In this example we had 12 crystals that contain nitrogen and wanted to find one with a minimum direct gap of 4.29 eV, within 0.10 eV. We calculated the minimum direct gap with PBE0@PBE in GPAW 26.7.0, one candidate at a time. Before these calculations, the crystal structures had been relaxed with PBE.

Before starting, we collected the known mean atomic mass of each candidate in a table.

<table>
<tr><th>candidate</th><th>structure</th><th>mean atomic mass (u)</th></tr>
<tr><td>Al3Ga3P5N</td><td>Cm</td><td>38</td></tr>
<tr><td>Zr3N4</td><td>I-43d</td><td>47</td></tr>
<tr><td>Hf5SiN8</td><td>I-4</td><td>74</td></tr>
<tr><td>YAlGa4N6</td><td>Cm</td><td>40</td></tr>
<tr><td>Al2InN3</td><td>Cm</td><td>35</td></tr>
<tr><td>Si5GeN8</td><td>R-3m</td><td>23</td></tr>
<tr><td>YAl3N4</td><td>Cm</td><td>28</td></tr>
<tr><td>AlGa2P2N</td><td>Imm2</td><td>40</td></tr>
<tr><td>ZrSi2N4</td><td>Pm</td><td>29</td></tr>
<tr><td>SiGe5N8</td><td>Pm</td><td>36</td></tr>
<tr><td>AlNO4</td><td>I-4</td><td>17</td></tr>
<tr><td>AlGa5N6</td><td>R3</td><td>38</td></tr>
</table>

Among crystals that contain nitrogen, a higher mean atomic mass had mostly gone together with a smaller minimum direct gap in earlier results. This pattern helped us decide which candidate to try.

1. The first candidate was Al2InN3, and its minimum direct gap came out as 3.56 eV.
2. Too low. We moved to a crystal with a lower mean atomic mass and chose ZrSi2N4, at 29 u. Its result was 4.30 eV.

The search was finished. ZrSi2N4 had a value of 4.30 eV, which met the target of 4.29 eV, after two runs.